The question: which of 11 crystals with the bcc structure has an elastic constant C12 of 52.3 GPa, within 6.0 GPa? The elastic constant C12 is calculated with PET-MAD-S 1.6 in UPET 0.3.1, for one candidate at a time. From earlier calculations we have the mean nearest-neighbour distance of all candidates. The table lists them.

\begin{tabular}{lr}
\hline
candidate & mean nearest-neighbour distance (Å) \\
\hline
Cr & 2.46 \\
Pd & 2.69 \\
Mo & 2.74 \\
V & 2.60 \\
Zr & 3.11 \\
Bi & 3.43 \\
Rb & 4.96 \\
W & 2.75 \\
Ba & 4.34 \\
Au & 2.85 \\
Na & 3.66 \\
\hline
\end{tabular}

We use a rule from earlier results for crystals with the bcc structure. A larger mean nearest-neighbour distance usually comes with a lower elastic constant C12. This guides the choice.

First up is V, with a result of 91.9 GPa. Too high. The next candidate should have a larger mean nearest-neighbour distance. We take Zr (3.11 Å), which gives 81.2 GPa. Drawing a straight line through the last two results suggests a mean nearest-neighbour distance of about 4.49 Å. Next is Ba, which comes nearest with 4.34 Å. It returns 6.0 GPa. The last two results, joined by a straight line, point to a mean nearest-neighbour distance of roughly 3.58 Å. Next: Na (3.66 Å), result 7.8 GPa. Too low. The next candidate should have a smaller mean nearest-neighbour distance. We take Bi (3.43 Å), which gives 53.5 GPa. This is the crystal we were looking for.